Using PBEsol in the unnamed plane-wave code, we search for the pressure at which the product of resistivity and mean free path of Ag (fcc) equals 8.329 ×10⁻¹⁶ Ω m² to within 0.030 ×10⁻¹⁶ Ω m². In answering this, we are restricted to the settings at which a run can be made, namely 0, 5, 10, 15 and 20 GPa.

The search opens with a run at 20 GPa, which gives 7.783 ×10⁻¹⁶ Ω m². A value that is too low at an end of the range tells us which way to go, since settings exist on one side only. The next step is 15 GPa, and this run gives 7.898 ×10⁻¹⁶ Ω m². By a linear estimate from the last two runs, the target should lie at about -3.7 GPa. The run at 0 GPa, the nearest setting available, gives 8.336 ×10⁻¹⁶ Ω m². This meets the target of 8.329 ×10⁻¹⁶ Ω m² within the tolerance, which brings the search to an end.